## Finding the biaxial strain in the (001) plane that gives NbW2 (I4/mmm) a chosen volume per atom

The aim here is to find the biaxial strain in the (001) plane that gives NbW2 (I4/mmm) a volume per atom of 16.57 Å³, within 0.03 Å³. All runs use PET-MAD-S 1.6, in UPET. The available runs are limited to -1.6, -0.8, 0, +0.8 and +1.6 %.

At 0 %, the first run gives 16.64 Å³. The next run uses −1.6 % and gives 16.33 Å³. This choice follows from the last result, which was too high, and from the fact that stretching a crystal usually gives it more volume. The results at −1.6 % and 0 % enclose the target. The next run is at −0.8 %, which lies between them. It gives 16.49 Å³. The search ends without a match. −0.8 % and 0 % are adjacent settings, and their results bracket 16.57 Å³. Neither is close enough. 0 % comes closest, at 16.64 Å³. Between the two, a straight line crosses 16.57 Å³ at about −0.37 %.